Exercise: searching crystals of space group I-4 for a wanted effective hole mass

Exercise: which of 11 crystals of space group I-4 has an effective hole mass of 1.45 mₑ, within 0.03 mₑ? The effective hole mass is calculated with GLLB-SC in GPAW 26.7.0, one candidate at a time. Structure relaxation was done earlier, with PBEsol.

Start with what is known. Earlier calculations give the following band gaps for the candidates.

\begin{tabular}{lr}
\hline
candidate & band gap (eV) \\
\hline
CdGePbS4 & 3.390 \\
SiSnS4 & 3.838 \\
AlInCdTe4 & 2.021 \\
Zn5Te4Se & 2.074 \\
MgGa2GeN4 & 3.454 \\
HfSnS4 & 2.897 \\
WMoPb2O8 & 4.092 \\
AlGaCu2Se4 & 1.680 \\
CdGePbTe4 & 0.570 \\
CdGePbSe4 & 2.263 \\
MgZnCd2S4 & 3.484 \\
\hline
\end{tabular}

What do earlier results tell us? For crystals of space group I-4, the effective hole mass is mostly larger when the band gap is larger. We pick candidates with this in mind.

The first candidate is HfSnS4. Its effective hole mass comes out as 1.11 mₑ.

Too low. We move to a larger band gap and choose SiSnS4 (3.838 eV). This gives 0.86 mₑ.

For SiSnS4 the value moved the wrong way. The rule of thumb fails here. The band gap alone does not decide the result. We continue. We are too low. A crystal with a larger band gap should help. WMoPb2O8 has 4.092 eV and gives 1.45 mₑ.

This is the crystal sought. We found it after three runs.